Among 11 crystals that contain indium, the one with a Young's modulus of 93.50 GPa, within 6.00 GPa, was sought. The Young's modulus was calculated for one candidate at a time with MACE-MPA-0 in MACE. The following table gives the mean nearest-neighbour distance of the candidates, taken from earlier calculations.

| candidate | mean nearest-neighbour distance (Å) |
|---|---|
| La2InBiO6 (P-6m2) | 2.27 |
| Cr4InCuS8 (F-43m) | 2.40 |
| La2ScInO6 (P4/mmm) | 2.21 |
| Ba2TaInO6 (P4/mmm) | 2.21 |
| AlInAg2Se4 (Aem2) | 2.49 |
| In4Cu (Ccce) | 2.77 |
| Al3In2Sb4As (R3m) | 2.68 |
| Sr2InPO6 (P4/mmm) | 2.04 |
| InNiSn (I4/mmm) | 2.74 |
| GaIn3As3P (Amm2) | 2.54 |
| Al3InSe4 (Pm-3m) | 2.80 |

Among crystals that contain indium, a larger mean nearest-neighbour distance has been found in earlier results to go mostly with a lower Young's modulus, and the choice of candidates was guided accordingly. A value of 54.87 GPa was obtained for the first candidate, Al3In2Sb4As. Too low a result led to the choice of a crystal with a smaller mean nearest-neighbour distance, namely GaIn3As3P (2.54 Å), which yielded 63.82 GPa. According to a linear estimate, a mean nearest-neighbour distance of about 2.08 Å is required. The nearest candidate left is Sr2InPO6, at 2.04 Å, which gave 189.03 GPa. By a linear estimate from the two latest results, the target corresponds to a mean nearest-neighbour distance of about 2.42 Å. The closest remaining candidate, Cr4InCuS8 at 2.40 Å, yielded 95.77 GPa. The search was accordingly concluded, this crystal being the one that was looked for.